Share of Zn replaced by Li and the density of ZnAg (CsCl type)

We seek the share of Zn replaced by Li at which ZnAg (CsCl type) has a density of 7.983 g/cm³, within 0.200 g/cm³. The answer comes from AM05 calculations in SIESTA. Only the settings 0, 25, 50, 75 and 100 % are available for runs.

We start at 0 %. The result is 9.581 g/cm³. The search started from an extreme setting. That run gave a value that was too high. All remaining settings therefore lie on one side. The next choice was 25 %, which gave 8.836 g/cm³. The last two runs suggest, on a straight line, about 54 %. So the next run is at 50 %, the nearest setting. It gives 8.065 g/cm³. This matches the target within the tolerance, so the search ends after three runs.